We look for a change in volume per atom of 1.200 %, to within 0.090 %, among 10 point defects in crystals that contain selenium, calculating the candidates one by one with LDA in the unnamed code. Earlier calculations provide the distance to the site's neighbours of every candidate. We collect them in the following table.

```json
[
  {"candidate": "Li3PSeS3", "crystal structure": "Cm", "defect": "Cl-doped, cell of 64 atoms", "mean distance to neighbours (Å)": 2.4093},
  {"candidate": "Mg2SeS", "crystal structure": "C2/m", "defect": "P-doped, −2.4% biaxial strain in the (11-20) plane, cell of 36 atoms", "mean distance to neighbours (Å)": 2.5824},
  {"candidate": "Hg8Te2Se3S3", "crystal structure": "P3m1", "defect": "Br-doped, cell of 48 atoms", "mean distance to neighbours (Å)": 2.9314},
  {"candidate": "Ti2Se3S", "crystal structure": "P3m1", "defect": "I-doped, cell of 24 atoms", "mean distance to neighbours (Å)": 2.7439},
  {"candidate": "W2Se3S", "crystal structure": "P3m1", "defect": "Cl-doped, cell of 24 atoms", "mean distance to neighbours (Å)": 2.4704},
  {"candidate": "ZnCdSe2", "crystal structure": "P3m1", "defect": "S-doped, cell of 36 atoms", "mean distance to neighbours (Å)": 2.3977},
  {"candidate": "SnPb2Se3", "crystal structure": "P-1", "defect": "In-doped, cell of 24 atoms", "mean distance to neighbours (Å)": 2.9462},
  {"candidate": "CsAg4Se3", "crystal structure": "P4/mmm", "defect": "N-doped, cell of 32 atoms", "mean distance to neighbours (Å)": 2.1122},
  {"candidate": "Cu2SeO", "crystal structure": "C2", "defect": "S-doped, cell of 32 atoms", "mean distance to neighbours (Å)": 2.2225},
  {"candidate": "ZnCdTeSe", "crystal structure": "R3m", "defect": "Ga-doped, cell of 28 atoms", "mean distance to neighbours (Å)": 2.6527}
]
```

To choose the next candidate, we rely on a trend seen in earlier results for point defects in crystals that contain selenium: a larger distance to the site's neighbours mostly comes with a larger change in volume per atom.

S-doped Cu2SeO goes first, with a change in volume per atom of -0.969 %.

That is too low, so next comes a crystal with a larger distance to the site's neighbours: P-doped Mg2SeS, whose distance to the site's neighbours is 2.5824 Å. It gives 0.767 %.

A straight line through the last two results puts the target at a distance to the site's neighbours of about 2.6722 Å. Of the candidates left, Ga-doped ZnCdTeSe comes nearest (2.6527 Å), and it gives 1.326 %.

The results so far and the rule that guided the search indicate that the crystal we are after should have a distance to the site's neighbours between 2.5824 Å and 2.6527 Å. None of the untried candidates falls in that range, so the search ends here without a match. The closest result was that of Ga-doped ZnCdTeSe, at 1.326 %.